At which pressure does Mg2Cd4Se3S3 (P3m1) have a band gap of 0.919 eV, within 0.010 eV? The calculations below, done with LDA in FLEUR, answer this. The structures used here were relaxed beforehand with r2SCAN. Runs are possible only at 0, 2, 4, 6 and 8 GPa.

The first setting is 6 GPa. The result is 0.968 eV. Since the result is too high and a single run shows no direction, I ran 2 GPa next. It gives 0.863 eV.

From a straight line through the last two points, the target falls at about 4.1 GPa. At 4 GPa, the nearest setting, the result is 0.919 eV. That is close enough to 0.919 eV, so no further runs are needed.